Here we search for one setting. What strain along [0001] under uniaxial stress brings the volume per atom of NiIrSi4 (R-3m) to 14.145 Å³? We accept any result within 0.005 Å³. The runs use UPET with PET-OMAD-S. The answer must come from the settings we can actually run. Those are -0.8, 0, +0.8 and +1.6 %, and only those.

The first run is at 0 %. It gives 14.181 Å³.
We are too high at the moment. Recall that stretching a crystal usually gives it more volume. This points us to -0.8 %, which gives 14.145 Å³.
This is within the tolerance, and the search ends. In total we made two runs.